**Finding the pressure that gives ZnCO3 (R-3c) a chosen density**

The density of ZnCO3 (R-3c) depends on the pressure. We look for the pressure that gives 4.627 g/cm³, within 0.020 g/cm³. For this we run PBEsol calculations in VASP 6.6.1. The calculations can be done only at 0, 2.5, 5 and 10 GPa.

A first run at 0 GPa gives 4.454 g/cm³. Our value is too low. It is known that pressure raises the density. This points to 2.5 GPa as the next setting. With 2.5 GPa, the value is 4.540 g/cm³. By a straight line through the last two points, the target lies at about 5.0 GPa. We run at 5 GPa, the nearest setting. This gives 4.620 g/cm³. The value lies within the tolerance. We stop after three runs.